How to tune the strain normal to the plane of MnGaNi2 (Heusler) through the biaxial strain in the (001) plane

We look for the biaxial strain in the (001) plane at which MnGaNi2 (Heusler) has a strain normal to the plane of −2.046 %. A result within 0.200 % of this counts as a match. All runs use PBE in GPAW 26.7.0. It helps to know from the start that runs are possible only at -1, -0.5, +0.5 and +1 % and at no setting in between.

The first run, at −1 %, gives 2.087 %. At this point the result is too high. Here a basic fact helps us: a crystal that is stretched in a plane usually gets thinner across it. Following it, we choose −0.5 % for the next run and obtain 1.040 %.

The last two runs define a straight line, and that line reaches the target near +0.97 %. The closest setting on offer is +1 %. It gives −1.908 %. We have reached −2.046 % within the tolerance, and the search ends here.

The following table gathers the runs we have just walked through, from first to last.

| strain (%) | normal strain (%) |
|---|---|
| −1 | 2.087 |
| −0.5 | 1.040 |
| 1 | −1.908 |